Search among crystals that contain tellurium for a target effective hole mass

The aim was to find, among 9 crystals that contain tellurium, one whose effective hole mass is 1.426 mₑ to within 0.060 mₑ. I used LDA in VASP and calculated one candidate at a time. I had relaxed the crystal structures with rev-vdW-DF2 before these calculations. For each candidate, the band gap is already known from earlier calculations. I collect these values in the following table.

| candidate | band gap (eV) |
|---|---|
| Ge2Bi3SbTe8 (Pm) | 0.381 |
| Sc2Ge2Te5 (P-3m1) | 0.617 |
| W3MoTeSe7 (P3m1) | 0.689 |
| ScGe2SbTe5 (P3m1) | 0.427 |
| GeBiSbTe4 (P2_1/m) | 0.316 |
| WMoTe4 (Cm) | 0.782 |
| Ge4Te2SeS (P2_1/m) | 0.323 |
| MoTeSe (Cm) | 0.554 |
| GeSnBi4Te8 (C2/m) | 0.339 |

For crystals that contain tellurium, earlier results indicate that a larger band gap mostly goes with a larger effective hole mass, and I chose the candidates with this in mind. A first run for Ge4Te2SeS gives 0.141 mₑ. Since the result is too low, the next candidate has a larger band gap. I chose W3MoTeSe7 (0.689 eV), which gives 1.449 mₑ. I therefore take this crystal as the answer to the search, after two runs in total.